Target: a minimum direct gap of 1.20 eV ± 0.01 eV for PtSnS4 (P-3m1). The setting varied is biaxial strain in the (0001) plane, and each run is an rVV10 calculation in VASP. Geometry relaxation was done separately with PBE+D3(BJ), and the resulting structures were used as they stood. The available settings are limited to 0, +0.75, +1.5 and +2.25 %.

Run 1 is at 0 % and gives 1.30 eV.

The first run used a setting at one end of the available range, and its value was too high. Only settings on one side therefore remain, and the next is +1.5 %, which gives 1.14 eV.

The last two runs, joined by a straight line, point to about +0.94 %. Taking the nearest available setting, +0.75 %, gives 1.21 eV.

As this is close enough to the target of 1.20 eV, no further runs were needed.